Among 10 crystals of four elements, which one has a net spin moment per atom of 0.51 μB, within 0.02 μB? We calculate the net spin moment per atom one candidate at a time with SCAN in VASP. To start with, this is the mean nearest-neighbour distance of each candidate from earlier calculations:

```
candidate	structure	mean nearest-neighbour distance (Å)
NbCrCN	R3m	2.124
CsVMo2O8	P-3m1	1.902
NiWPb2O6	Fm-3m	2.104
SrEuTi2O6	Fm-3m	2.114
Ni2Cu3PtIr3	P31m	2.549
Mn2NiAuSb2	P-62m	2.648
V2NiPtSi2	R3m	2.351
Sr2NiWO6	Fm-3m	2.098
Sr2CrWO6	P4/mmm	2.083
HfTiCrN3	I4mm	2.061
```

For crystals of four elements, earlier results show that the mean nearest-neighbour distance and the net spin moment per atom mostly rise together, with a larger mean nearest-neighbour distance going along with a larger net spin moment per atom, and that guides the search.

Our first pick is Mn2NiAuSb2. It comes out at 1.48 μB. The result is too high, so a crystal with a smaller mean nearest-neighbour distance comes next: Sr2CrWO6, with a mean nearest-neighbour distance of 2.083 Å. It gives 0.26 μB. Following a straight line through the last two results lands at a mean nearest-neighbour distance near 2.199 Å. NbCrCN, at 2.124 Å, is the nearest remaining match, and it gives 0.50 μB. That settles it: this crystal is the one we were looking for.